Calculations at the PET-OMAD-S level in UPET are used here to find, one by one, which of 8 crystals of three elements has a shear modulus of 22 GPa, within 3 GPa. Earlier calculations already provide volume per atom for all candidates, summarised in this table.

```
candidate,volume per atom (Å³)
Al2HgTe4 (I-4),31.597
Cd3Pd3Bi2 (Pm),20.081
K2BrCl (P4/mmm),32.901
Ti3Si5C8 (P-4),11.349
Cd5Te4Se (I4/mmm),26.128
BaTaS3 (P6_3/mmc),22.605
TaNbAl6 (Amm2),15.614
TaMo3N4 (C2/m),10.021
```

Guiding the choice is a rule from earlier results for crystals of three elements: as volume per atom rises, shear modulus mostly falls.

Starting with K2BrCl, the calculation gives 9 GPa.

The value lies below the target. A candidate with a smaller volume per atom is needed. Cd5Te4Se, at 26.128 Å³, gives 23 GPa.

Here the result is within the tolerance around the target 22 GPa, so this is the crystal sought.